Finding the share of W replaced by Nb that gives Ta3W5 (Pmmm) a set mean nearest-neighbour distance

At which share of W replaced by Nb does the mean nearest-neighbour distance of Ta3W5 (Pmmm) come to 2.7764 Å, within 0.0040 Å? We find out with r2SCAN in VASP. Our data set gives results at 0, 20, 60, 80 and 100 % only.

The search starts at 100 %, with a result of 2.8465 Å. The first run used a setting at one end of the range and gave a value that is too high. Only settings on one side remain. The next run therefore uses 80 %, which gives 2.8226 Å. A straight line through the last two runs reaches the target at about 41 %. The nearest available setting is 60 %. It gives 2.8185 Å. The change helps, but too little. The next run goes further, to 20 %, and yields 2.7772 Å. This lies within the tolerance of the target, so the search ends.